**The longitudinal speed of sound of crystals with the half-Heusler structure: a screening for a specified value**

Among 9 crystals with the half-Heusler structure, a crystal with a longitudinal speed of sound of 4.593 km/s, within 0.060 km/s, is sought. Candidates are calculated one after another with r2SCAN, using VASP.

For each candidate, the volume per atom has already been calculated. The values are as follows.

```
candidate  volume per atom (Å³)
VFeSb                     15.88
VNiSi                     13.47
ScAuSn                    22.56
NbFeSb                    17.32
InNiSb                    20.08
ScNiBi                    20.02
HfNiSn                    18.63
HfNiSi                    15.78
TaFeSb                    17.26
```

For crystals with the half-Heusler structure, the longitudinal speed of sound is mostly lower where the volume per atom is larger, according to earlier results. This relation informs the selection. For VFeSb, the first candidate, the result is 5.796 km/s. The result lies above the target. Moving to a larger volume per atom, the next candidate is InNiSb (20.08 Å³), which gives 4.223 km/s. The straight line defined by the two most recent results reaches the target at a volume per atom near 19.09 Å³. Accordingly, HfNiSn is calculated next, its volume per atom of 18.63 Å³ being the closest among those left. The result is 4.906 km/s. Joining the last two results by a straight line places the target near a volume per atom of 19.29 Å³. Among the candidates left, ScNiBi (20.02 Å³) is the closest, and its calculation yields 4.559 km/s. This lies within the tolerance, and the crystal is accordingly the one being looked for.